Using PBEsol in VASP, we compute the density of 12 crystals that contain oxygen one by one until a candidate reaches 5.535 g/cm³ within 0.200 g/cm³. The following table gives the known mean atomic mass of each candidate.

| candidate | structure | mean atomic mass (u) |
|---|---|---|
| ScGaSi2O7 | C2 | 26 |
| Lu2O3 | P-4m2 | 80 |
| VSn3O8 | P2 | 45 |
| Ba2Zr3SnO9 | P4/mmm | 54 |
| Mg3ZnO4 | P4/mmm | 25 |
| NaBrO3 | R3m | 30 |
| CdP2O6 | C2/c | 30 |
| KNa3O2 | Pn-3m | 23 |
| LiLaSn2O6 | I-42m | 48 |
| Ba3Mn2O8 | R-3m | 50 |
| Hf2WMoO10 | Pm | 57 |
| SrGa2Ge2O8 | P-3 | 38 |

In earlier results for crystals that contain oxygen, crystals with a higher mean atomic mass mostly show a higher density. The search relies on this trend. The first candidate is SrGa2Ge2O8, whose density comes out at 4.208 g/cm³. This is too low, so we turn to a crystal with a higher mean atomic mass: Ba3Mn2O8, with a mean atomic mass of 50 u, gives 5.495 g/cm³. This makes it the crystal sought, and the search stops here.